The task is to pick out, from 11 films with (010) faces, one with an ionisation energy of 5.01 eV within 0.09 eV. The candidates are calculated singly with PBEsol in VASP. Earlier calculations already give the band gap of each candidate, listed below.

| candidate | crystal structure | film | band gap (eV) |
|---|---|---|---|
| In4SbAsP2(010) | Cm | 4.3 Å | 1.547 |
| Al2In3SbP4(010) | Cm | 4.1 Å | 1.638 |
| PdPtSe4(010) | P2_1/c | 11.8 Å | 0.149 |
| CdHg2Te2Se(010) | – | 14 Å, Se at the surface | 0.362 |
| SiO2(010) | Cc | 4.4 Å | 5.436 |
| Ga2In2As3P(010) | Cm | 6.2 Å | 0.304 |
| Ga10Hg5Se6S4(010) | – | 9 Å, S at the surface | 0.919 |
| ZrO2(010) | Pca2_1 | 5.1 Å | 3.330 |
| Cd3Se2S(010) | Cmc2_1 | 7.4 Å | 1.410 |
| Li4BrCl3(010) | C2/m | 7.3 Å | 4.859 |
| GaInAs2(010) | Cm | 6.2 Å | 0.270 |

For films with (010) faces, past results suggest that a higher ionisation energy usually comes with a larger band gap. We pick candidates with that in mind. First up is In4SbAsP2(010), with an ionisation energy of 5.16 eV. Too high. Going to a smaller band gap, we tried Cd3Se2S(010) (1.410 eV) and got 5.78 eV. Contrary to the rule of thumb, Cd3Se2S(010) took us further from the target. Clearly the band gap doesn't decide everything, and the search goes on. To bring the value down to the target, we chose a crystal with a smaller band gap, namely PdPtSe4(010) at 0.149 eV. The result is 4.60 eV. Going by a linear estimate from the last two results, the target lies at a band gap of about 0.587 eV. The best match left is CdHg2Te2Se(010) at 0.362 eV, giving 5.20 eV. To bring the value down to the target, we chose a crystal with a smaller band gap, namely GaInAs2(010) at 0.270 eV. The result is 4.96 eV. So this is the crystal we were looking for, and the search ends after five runs.